We look for the strain along [111] under uniaxial stress at which Cr4GaCuS8 (F-43m) has a mean nearest-neighbour distance of 2.340 Å, within 0.001 Å, using MACE-MPA-0 calculations in MACE. Calculations are available only at the following settings: -2, -1, 0, +1 and +2 %.

The search begins at 0 %, with a result of 2.337 Å. The value so far is too low. Since stretching a crystal usually moves its atoms apart, the next run moves to +1 %, which gives 2.340 Å. That falls within the tolerance, which ends the search. It took two runs in total.